Identifying a crystal with a specified elastic constant C12 among crystals of space group Pm-3m

This section reports on a search among 10 crystals of space group Pm-3m for one with an elastic constant C12 of 26.96 GPa, with a tolerance of 4.00 GPa. Each candidate is calculated in turn with PBEsol in VASP.

The volume per atom of each candidate is known from earlier calculations and is listed below.

| candidate | volume per atom (Å³) |
|---|---|
| Hf4C3N | 12.0 |
| Ti3CoSi8 | 16.1 |
| Ca3ZnS4 | 21.0 |
| TaV3C4 | 9.4 |
| Sc3BBi | 19.9 |
| Al8Pt5Ru3 | 13.7 |
| GaW3C | 14.0 |
| La3GaN4 | 16.6 |
| CaSn3Se4 | 26.2 |
| Mg3SnO | 16.4 |

Within crystals of space group Pm-3m, earlier results suggest that the elastic constant C12 is mostly lower where the volume per atom is larger. The candidates are chosen with this in mind. The search started from Hf4C3N, for which the calculated elastic constant C12 is 108.85 GPa. Since the value exceeds the target, the next candidate was chosen with a larger volume per atom. This is Sc3BBi, at 19.9 Å³, and the result was 29.27 GPa. This identifies the crystal sought, and no further candidates need to be examined.